Finding the biaxial strain in the (001) plane that gives Si5GeN8 (Cc) a chosen band gap

Which biaxial strain in the (001) plane brings the band gap of Si5GeN8 (Cc) to 3.7 eV, give or take 0.1 eV? Runs with PBEsol in VASP settle it. The available runs cover -1, 0, +1 and +2 % and nothing in between.

The first run, at 0 %, gives 4.2 eV. The value is above the target. One point gives no direction, so we try -1 % next and get 4.3 eV.

That step went the wrong way, so the next run lies on the other side, at +1 %. It gives 4.0 eV. The last step was in the right direction but too small. Pushing on to +2 % gives 3.7 eV. The value meets the target of 3.7 eV within the tolerance. The search is complete after four runs.